We search 9 crystals of space group P4/mmm for a maximum atomic spin moment of 2.9 μB, within 0.1 μB, calculating one candidate after another with BLYP in Quantum ESPRESSO. Structure relaxation was done first, with PBEsol, and the values here build on those structures. We already have the density of states near the Fermi level for all candidates from earlier calculations. Here they are.

\begin{tabular}{lr}
\hline
candidate & DOS within 0.2 eV of the Fermi level (states/eV per atom) \\
\hline
MnGa2Ir & 0.39 \\
Al2CoNi & 0.57 \\
YTiAl2O6 & 0.19 \\
FeNi & 0.61 \\
MnPd6Pt & 1.44 \\
MnGa2Ru & 0.55 \\
FePd & 0.64 \\
FePt & 0.62 \\
MnNi6Pt & 1.48 \\
\hline
\end{tabular}

Earlier results for crystals of space group P4/mmm show that those with a higher density of states near the Fermi level mostly have a larger maximum atomic spin moment. We use this to choose the next candidate.

The first candidate is MnPd6Pt, and its maximum atomic spin moment comes out as 3.8 μB. That is too high, so the next pick has a lower density of states near the Fermi level: FePd, at 0.64 states/eV per atom. It gives 2.9 μB. That is close enough to 2.9 μB. This crystal is the answer, and the search took two runs.